At which share of Sn replaced by Ti does the volume per atom of GeSn3O8 (C2/m) reach 11.3 Å³, within 0.1 Å³? This was determined with rigid-ion Morse calculations in LAMMPS 22 Jul 2025. Only the settings 0, 33.3, 66.7 and 100 % were accessible in the calculations.

Starting at 33.3 %, the calculation yields 10.9 Å³. A second run at 0 % is needed, since the first value lies below the target and says nothing about the direction. It returns 11.3 Å³. The result meets the target of 11.3 Å³ within the tolerance, which ends the search.